Find the biaxial strain in the (0001) plane for which the strain normal to the plane of ScInN2 (R-3m) is -1.408 %, to within 0.100 %. The strain normal to the plane comes from PBEsol calculations in VASP 6.6.1. The available settings are -2.4, -1.2, +1.2 and +2.4 %. There are no runs at any other setting.

The first calculation, at +1.2 %, yields -0.681 %. The value so far is too high. Since a crystal that is stretched in a plane usually gets thinner across it, the next setting to try is +2.4 %, on the side that this points to. It gives -1.357 %. That is within the tolerance, so the search stops here.